### Picking one of the point defects in crystals that contain niobium by its maximum gap near the Fermi level

This page tracks a search through 11 point defects in crystals that contain niobium for a maximum gap near the Fermi level of 2.9 eV within 0.1 eV, with each candidate calculated separately in the unnamed plane-wave code at the PBEsol level.

The table below collects the distance to the site's neighbours for every candidate, taken from earlier calculations.

| candidate | crystal structure | defect | mean distance to neighbours (Å) |
|---|---|---|---|
| NbCu3S4 | P-43m | Ti-doped, cell of 32 atoms | 2.265 |
| TaNbO5 | Pm | F-doped, cell of 28 atoms | 2.023 |
| Ba3Nb2O8 | R-3m | Ge-doped, cell of 26 atoms | 1.769 |
| HfNb3O6 | R-3 | Se-doped, cell of 40 atoms | 2.525 |
| NbInO4 | P2/c | Ge-doped, cell of 24 atoms | 2.044 |
| NbSbO4 | Pna2_1 | 25% Sn | 2.179 |
| LaYNb2O8 | C2 | Ti-doped, cell of 24 atoms | 1.862 |
| LiNbO3 | R-3 | F-doped, cell of 40 atoms | 2.242 |
| Cs2NbCuSe4 | Fddd | 25% Zn | 2.437 |
| LiNbO2 | P6_3/mmc | Se-doped, cell of 32 atoms | 2.384 |
| Ca2Nb2O7 | Fd-3m | Bi-doped, cell of 44 atoms | 2.275 |

Earlier results for point defects in crystals that contain niobium show that those with a larger distance to the site's neighbours mostly have a smaller maximum gap near the Fermi level, and this guides which candidate to try next.

For F-doped TaNbO5, the first candidate, the calculation yields 1.9 eV.

Below target. The next choice is Ge-doped Ba3Nb2O8, with a smaller distance to the site's neighbours of 1.769 Å. Its result is 4.5 eV.

Fitting a straight line through the two most recent results gives a distance to the site's neighbours of about 1.925 Å, and the nearest remaining candidate, Ti-doped LaYNb2O8 at 1.862 Å, yields 3.5 eV.

The search is closed without a match. In the course of three runs, the computed results and the search rule together indicated that the crystal we want should have a distance to the site's neighbours between 1.862 Å and 2.023 Å, yet none of the candidates still left to try has a distance to the site's neighbours in that span. The closest we came was with Ti-doped LaYNb2O8, at 3.5 eV.